The question is at which biaxial strain in the (001) plane the density of HfGa5Co (P4/mmm) reaches 8.524 g/cm³, within 0.008 g/cm³. We answer it with optB88-vdW calculations in SIESTA. In this protocol, the allowed settings are fixed to -0.5, 0, +0.5 and +1 %. Intermediate settings cannot be run.

The first run, at +1 %, gives 8.370 g/cm³. Known from physics: stretching a crystal usually lowers its density. With the current value too low, the search moves to +0.5 % and obtains 8.422 g/cm³. From a linear estimate through the two most recent runs, the target should lie at about -0.48 %. The next run is at -0.5 %, the nearest available setting, and gives 8.527 g/cm³. That is close enough to the target, and no further run is needed.